The question is which of 11 crystals of three elements has an elastic constant C11 of 215 GPa, within 10 GPa. The elastic constant C11 is calculated for one candidate at a time with PET-MAD-S 1.6 in UPET 0.3.1. The table below lists the volume per atom for each candidate, taken from earlier calculations.

\begin{tabular}{lrr}
\hline
candidate & structure & volume per atom (Å³) \\
\hline
Ca2Si3B & R32 & 18.3 \\
CsLaTe2 & R-3m & 43.4 \\
Sc4InN5 & I4/m & 11.6 \\
CuScO2 & P6\_3/mmc & 12.7 \\
WMo2N3 & P-3m1 & 10.0 \\
Si6GePb & P3m1 & 22.7 \\
NbSiC2 & R3m & 12.2 \\
CuAgCl2 & P4/mmm & 19.1 \\
CaTlBi & half-Heusler & 34.9 \\
Nb6AlPb & Pm-3 & 18.4 \\
Cu2AgPt & I4/mmm & 13.9 \\
\hline
\end{tabular}

Guiding the choice is a trend seen in earlier results for crystals of three elements, where a larger volume per atom mostly goes with a lower elastic constant C11.

The first candidate is WMo2N3, with an elastic constant C11 of 475 GPa.

Too high. Next comes CaTlBi, whose volume per atom is larger, at 34.9 Å³, and its result is 26 GPa.

Linear estimation from the last two results suggests a volume per atom of about 24.4 Å³. With 22.7 Å³, Si6GePb is the nearest candidate left. It yields 129 GPa.

A straight line through the last two results puts the target at a volume per atom of about 12.5 Å³. Of those left, CuScO2 comes nearest (12.7 Å³), and it gives 215 GPa.

Thus the crystal being looked for is found after four runs.